Data for crystals that contain vanadium: locating a given net spin moment per atom

Which of 12 crystals that contain vanadium has a net spin moment per atom of 0.260 μB, within 0.020 μB? To answer this, the net spin moment per atom is calculated for one candidate at a time with rev-vdW-DF2 in VASP 6.6.1. The table below gives the density of states near the Fermi level of each candidate, taken from earlier calculations.

```
candidate,structure,DOS within 0.2 eV of the Fermi level (states/eV per atom)
VWSe2S2,P-6m2,0.3
VMoTe2Se2,P3m1,0.3
V2Te3Se,P3m1,0.5
VWTe2Se2,P3m1,0.2
VCoN2Cl2,P-6m2,1.0
V2WSe4S2,P3m1,0.3
TiV2S6,P-31m,0.6
V2Ge2O5,P-3m1,0.4
VFeBr2N2,P-6m2,0.4
V2TeSeS2,P3m1,0.5
VFeBr6,R3,1.5
HfVSe2S2,P-3m1,0.3
```

Earlier results for crystals that contain vanadium show that those with a higher density of states near the Fermi level mostly have a larger net spin moment per atom. This trend, which holds for crystals that contain vanadium, guides the choice of candidates.

For VMoTe2Se2, the first candidate, the net spin moment per atom comes out at 0.135 μB. The value is too low. A crystal with a higher density of states near the Fermi level is taken next, V2Te3Se (0.5 states/eV per atom), and gives 0.285 μB. This is too high, so the next candidate has a lower density of states near the Fermi level: V2Ge2O5, with 0.4 states/eV per atom. It gives 0.264 μB. The search therefore ends here, after three runs, with this crystal as the answer.